At what biaxial strain in the (0001) plane does MnTe (NiAs type) arrive at a density of 7.087 g/cm³, give or take 0.006 g/cm³? The search below answers this with PBEsol calculations in VASP. Runs are available at -1.5, -1, -0.5 and 0 % and at no other settings.

A first calculation at -1.5 % yields 7.175 g/cm³.

It is known that stretching a crystal usually lowers its density. Since the value found so far is too high, the search shifts accordingly to -1 %, where the result is 7.132 g/cm³.

On a linear estimate, the target lies at about -0.48 %. The nearest setting that can be used is -0.5 %, and it gives 7.090 g/cm³.

This result is close enough to the target of 7.087 g/cm³, and the search stops.